At which biaxial strain in the (001) plane does the band gap of SiGe5N8 (Pm) come to 3.88 eV, within 0.03 eV? Calculations with HSE06@PBE in GPAW 26.7.0 are used to answer this. Each structure had first been relaxed with r2SCAN. Calculations are available only at the following settings: -1.5, -0.75, 0, +0.75 and +1.5 %.

The first setting tried is -0.75 %, and the value there is 4.12 eV.

Too high so far. To find out which way to move, a second run is made at 0 %, and it yields 4.04 eV.

A linear estimate based on the last two runs gives about +1.50 %. Taking the nearest available setting, +1.5 %, the result is 3.79 eV.

A straight line through the last two runs reaches the target at about +0.96 %. The nearest available setting is +0.75 %, which gives 3.93 eV.

No setting meets the tolerance. The neighbouring settings +0.75 % and +1.5 % give results on either side of the target of 3.88 eV, but neither is close enough. The nearer is +0.75 %, at 3.93 eV, and linear interpolation between the two places the target at about +1.02 %.